Target for this series: a lattice parameter a of 3.202 Å for GaAgO2 (R-3m), within 0.040 Å, by adjusting the share of Ga replaced by La. Calculations are done with r2SCAN in the unnamed code. Only the settings 0, 33.3, 66.7 and 100 % were available for the calculations.

The series began at 0 %, with a result of 2.984 Å. Since the first run already sat at the end of the range and fell short of the target, the only settings left to test are on the opposite side. Setting 33.3 % was taken next and gave 3.210 Å.

This result falls within the accepted tolerance around the target of 3.202 Å. No further setting was tested. For a result of exactly 3.202 Å, interpolation between the runs indicates about 32.1 %.